**Tuning the distance to the site's neighbours of Sc3InN4 (I4/mmm) by share of N replaced by C**

Which share of N replaced by C gives Sc3InN4 (I4/mmm) a distance to the site's neighbours of 2.2775 Å? The tolerance is 0.0020 Å. Runs with PBEsol in VASP settle this. Runs are available only at the following settings: 0, 6.25, 12.5 and 25 %.

The first run, at 25 %, gives 2.2919 Å. The opening run used the extreme setting at one end. Its value lay above the target. The remaining candidates all lie on one side of it. Of these, 12.5 % comes next. It yields 2.2762 Å. The tolerance is met. The search is complete after two runs. A value of exactly 2.2775 Å is expected near 13.54 %, by interpolation between the runs.